Which biaxial strain in the (001) plane sets the strain normal to the plane of MgZn2CdO4 (Amm2) to a given value

For MgZn2CdO4 (Amm2), I searched for the biaxial strain in the (001) plane that gives a strain normal to the plane of 1.1 % within 0.2 %, using PBE in Quantum ESPRESSO 7.5. The setting can only take the values -2.4, -1.2, +1.2 and +2.4 %.

The initial calculation at +1.2 % gives -1.2 %. Current result: too low. A crystal that is stretched in a plane usually gets thinner across it, so the correction points one way, and -2.4 % is the next run. It gives 2.4 %. A straight-line estimate through the last two runs gives about -1.1 %. Running the nearest setting, -1.2 %, yields 1.2 %. The target was 1.1 %, and this result is within the tolerance, which ends the search.